At which thickness of a film with (0001) faces does the electron affinity of Al2O3 (R-3c) come to 2.05 eV, within 0.01 eV? This is determined with LDA in GPAW 26.7.0. Calculations are available for 6.5, 8.6, 10.8 and 12.9 Å only.

Starting at 10.8 Å, a value of 1.89 eV is obtained. With the value too low and only one run available, the direction is unknown. A second run is therefore made at 12.9 Å, giving 1.86 eV. The value moved away from the target with the last step. The setting is taken to the other side, to 8.6 Å, and gives 1.94 eV. The direction was correct, though the target was not yet reached. At 6.5 Å, further along, 2.05 eV is obtained. This is within the tolerance, and the search is ended.